We determine at what pressure the density of MoP (WC type) comes to 7.471 g/cm³ within a tolerance of 0.020 g/cm³. The calculations are carried out with rSCAN in GPAW 26.7.0. Runs are available at 0, 2.5, 5 and 10 GPa and at no other setting.

A first calculation at 0 GPa gives a value of 7.316 g/cm³.
As the current result is too low and pressure raises the density, the search continues on the side this indicates, with 5 GPa. That run gives 7.473 g/cm³.
The result therefore agrees with the target of 7.471 g/cm³ within the tolerance, and no further runs are needed.
Interpolation between the results places the exact value of 7.471 g/cm³ at about 4.94 GPa.